Question: at which strain along [110] under uniaxial stress does the mean nearest-neighbour distance of WMoO6 (P4mm) reach 1.8540 Å, within 0.0009 Å? Calculations with SevenNet-l3i5 in SevenNet answer it. Runs are possible only at -2.4, -1.6, -0.8 and 0 %.

We start at -1.6 % and get 1.8416 Å.

The value so far is too low. Since stretching a crystal usually moves its atoms apart, the next run uses -0.8 %. It gives 1.8476 Å.

A straight line through the last two runs reaches the target near +0.05 %. The nearest available setting is 0 %, which gives 1.8535 Å.

With this result inside the tolerance, the search ends. It takes three runs in all.